The question here is at which biaxial strain in the (001) plane the in-plane stress of TiO2 (I4_1/amd) reaches -3.0 GPa, to within 0.6 GPa. We answer it with PET-MAD-S 1.6+D3(BJ) calculations in UPET 0.3.1. The available settings are -2, -1, +1 and +2 %. Any answer therefore has to be one of these values.

A first run at +2 % returns 5.8 GPa. The result so far is too high. Since more stretching needs more tensile stress, the next setting should lie on the side that corrects this, so we ran -1 %, which gave -2.9 GPa. That is close enough to the target of -3.0 GPa, and no further runs were needed. In total the search took two runs.